The aim here is to find at which pressure the volume per atom of Zr3MoN4 (Cmmm) comes to 11.43 Å³, within 0.02 Å³. I answer this with r2SCAN calculations in the unnamed code. Calculations can be carried out only at the following settings: 0, 3, 6 and 12 GPa.

The initial calculation at 12 GPa resulted in 11.10 Å³. Given that pressure lowers the volume per atom, and that the value so far was too low, the appropriate next setting was 6 GPa. At this setting I found 11.32 Å³. From a linear estimate through the last two points, the target should lie at roughly 3.0 GPa. I chose 3 GPa as the nearest available setting, which gave 11.43 Å³. With this value inside the tolerance, I stopped the search after three runs in total.

Below, each of the runs described above appears in the order in which I performed it.

```
pressure (GPa)  volume per atom (Å³)
12                             11.10
6                              11.32
3                              11.43
```